## Searching crystals of two elements for a target band gap

Task: among 12 crystals of two elements, find one with a band gap of 3.8 eV, within 0.2 eV. I compute one candidate at a time, using HSE06+SOC in the unnamed plane-wave code. The table gives the known mean atomic mass of every candidate.

| candidate | mean atomic mass (u) |
|---|---|
| YSb (rock salt) | 105.3 |
| LaN (rock salt) | 76.5 |
| Li2Se (antifluorite) | 31.0 |
| InN (wurtzite) | 64.4 |
| LiI (rock salt) | 66.9 |
| Na2Te (antifluorite) | 57.9 |
| Ta3N5 (Cmcm) | 76.6 |
| SrF2 (fluorite) | 41.9 |
| TlI (CsCl type) | 165.6 |
| CoSb3 (skutterudite) | 106.1 |
| ZnTe (zinc blende) | 96.5 |
| PbF2 (fluorite) | 81.7 |

For crystals of two elements, I know from earlier results that the band gap is mostly smaller when the mean atomic mass is higher. I pick candidates accordingly. I begin with InN and get a band gap of 0.7 eV. Too low a result was obtained, and the next candidate, Li2Se, was picked for its lower mean atomic mass of 31.0 u. Its result is 3.7 eV. That is the crystal sought. I needed two runs to find it.